The aim was to find the biaxial strain in the (001) plane at which the c-axis product of resistivity and mean free path of OsO2 (rutile) reached 15.6 ×10⁻¹⁶ Ω m², within 0.2 ×10⁻¹⁶ Ω m². This was done with PBEsol calculations in VASP. Runs were possible at 0, +1, +2 and +3 % and at no intermediate or further settings.

The first run, at +1 %, gave 14.1 ×10⁻¹⁶ Ω m². The value was too low. Since one run alone did not show which way to go, a second run followed at +2 %, giving 11.5 ×10⁻¹⁶ Ω m². A straight line through the last two runs reached the target at about +0.4 %. The nearest available setting was 0 %, which gave 15.7 ×10⁻¹⁶ Ω m². The search was therefore finished, having reached 15.6 ×10⁻¹⁶ Ω m² within the tolerance.